At which pressure does the volume per atom of Ta (bcc) reach 16.805 Å³, within 0.060 Å³? I answered this with EAM calculations in LAMMPS 22 Jul 2025. Runs are possible at 0, 4, 8, 12 and 16 GPa and at no other settings.

I began with 0 GPa and got 18.034 Å³. The result so far is too high. Since pressure lowers the volume per atom, I moved to 8 GPa, which gives 17.363 Å³.

Drawing a straight line through the last two results puts the target near 14.7 GPa. So next is 16 GPa, giving 16.803 Å³. That is close enough to 16.805 Å³, so I ended the search here.

The table below lists every run from this page in the order they were done.

| pressure (GPa) | volume per atom (Å³) |
|---|---|
| 0 | 18.034 |
| 8 | 17.363 |
| 16 | 16.803 |